The volume per atom of InSbAsP (R3m) was to be brought to 27.535 Å³, within 0.100 Å³, by choosing the pressure. Each run used rev-vdW-DF2 in VASP. Runs were possible only at 0, 1, 2 and 4 GPa.

The search started at 0 GPa, which gave 30.323 Å³. The last value came out too high. As pressure lowers the volume per atom, the appropriate side was clear, and 1 GPa produced 29.440 Å³. A linear estimate from the last two runs put the target near 3.2 GPa. The run at 4 GPa, the closest setting available, gave 27.559 Å³. The result fell inside the tolerance, so no further runs were made. The search took three runs.